Searching among crystals of three elements for a target minimum direct gap

This section seeks, among 14 crystals of three elements, one whose minimum direct gap is 7.59 eV within 0.20 eV. Each candidate is calculated in turn with PBE0 in the unnamed plane-wave code.

Values of the volume per atom, known from earlier calculations, are collected below for all candidates.

```
candidate  structure  volume per atom (Å³)
AlGa3P4          R3m                  20.4
Ga2In5As7        R3m                  26.8
CaPbO3           R-3                  14.3
CdGeP2         I-42d                  22.4
W2SO5           P4mm                  19.1
InCuSe2        I-42d                  24.8
ZnGeAs2        I-42d                  22.7
Ca2SiO4       I4/mmm                  10.6
InAsF6           R-3                  16.8
ZnGeSb2        I-42d                  28.6
AlCuSe2        I-42d                  21.9
CaTiO3           R-3                  12.0
CaSnO3           R-3                  13.3
ZnGeP2         I-42d                  20.1
```

Earlier results for crystals of three elements show that those with a larger volume per atom mostly have a smaller minimum direct gap. This guides the choice among the candidates. First, CaTiO3 is calculated, giving a minimum direct gap of 6.26 eV. To bring the value up, the next candidate is Ca2SiO4, whose volume per atom is smaller at 10.6 Å³. The result is 7.71 eV. This crystal is therefore the one that was sought.